**On the pressure required for a given lattice parameter a of MgCu2O4 (I4_1/a)**

The task is to find the pressure at which the lattice parameter a of MgCu2O4 (I4_1/a) reaches 5.426 Å, within 0.004 Å. This is answered by calculations with PBE in VASP. Only the settings 0, 1.5, 3 and 6 GPa are available for the runs.

A first run is made at 0 GPa. It gives 5.448 Å. With the value too high, the choice of the next setting follows from physics: pressure usually shortens the lattice parameters. The run at 3 GPa gives 5.402 Å.

A linear estimate from the last two results places the target at about 1.4 GPa. The closest setting available, 1.5 GPa, gives 5.424 Å. At 1.5 GPa, the value of 5.424 Å meets the target of 5.426 Å, and the search is complete after three runs.